# Which biaxial strain in the (0001) plane gives ZnBeTeSe (P3m1) the band gap we want?

The task is to find the biaxial strain in the (0001) plane at which ZnBeTeSe (P3m1) has a band gap of 1.22 eV, within 0.01 eV, using PBE calculations in VASP. The search is confined to -1.5, -0.75, 0, +0.75 and +1.5 %, as these are the only settings at which runs can be made.

To begin with, a calculation at -0.75 % yields 1.33 eV. This lies above the target. A second run at -1.5 % is needed to find the direction, and it gives 1.36 eV. By a linear estimate from the last two runs, the target lies near +2.00 %. The run at +1.5 %, the nearest setting available, gives 1.22 eV. Close enough: the search is complete.